For Mg2ZrO4 (Imma), the mean nearest-neighbour distance is to reach 2.065 Å, within 0.001 Å. The strain along [010] under uniaxial stress needed for this is found with MACE-MPA-0 calculations in MACE. Runs are available only at 0, +1, +2 and +3 %.

At 0 %, the first run gives 2.058 Å. So far the value is too low. It is known that stretching a crystal usually moves its atoms apart. The search therefore moves to +1 %, which gives 2.061 Å.

A straight line through the last two runs reaches the target at about +2.3 %. The nearest setting available is +2 %. It gives 2.065 Å. That is within the tolerance, so no further run is needed.

The following table gives every run in this section, in the order in which it was carried out.

| strain (%) | mean nearest-neighbour distance (Å) |
|---|---|
| 0 | 2.058 |
| 1 | 2.061 |
| 2 | 2.065 |